## Finding the strain along [100] under uniaxial stress that gives SiGe (Imm2) a chosen transverse strain

The aim is a transverse strain of 0.389 % for SiGe (Imm2), within 0.040 %, and the setting to vary is the strain along [100] under uniaxial stress. Each run is a Tersoff calculation in LAMMPS. The runs I have available cover -1.6, -0.8, +0.8 and +1.6 % and nothing in between.

To start, I take +0.8 % and get −0.175 %. The value so far is too low. Since a crystal that is stretched in one direction usually shrinks across it, I move to −0.8 %, which gives 0.183 %.

A linear estimate based on the last two runs points to about −1.72 %. At −1.6 %, the nearest available setting, the result is 0.374 %. This is near enough to 0.389 %, and the search is finished.